Reaching a target density in ZnCd3S4 (P-43m) through the pressure

Runs with Stillinger-Weber in LAMMPS were used to locate the pressure at which the density of ZnCd3S4 (P-43m) equals 5.10 g/cm³ to within 0.02 g/cm³. Calculations can only be done at 0, 1.5, 3, 4.5 and 6 GPa.

The first run, at 1.5 GPa, gives 4.79 g/cm³. So far the value is too low. The next setting follows from the fact that pressure raises the density, which points to 3 GPa. Its result is 4.89 g/cm³.

From the last two runs, a linear estimate lands at about 6.2 GPa. At 6 GPa, the closest setting available, the result is 5.09 g/cm³. The value is acceptably close to 5.10 g/cm³, so no further runs are needed.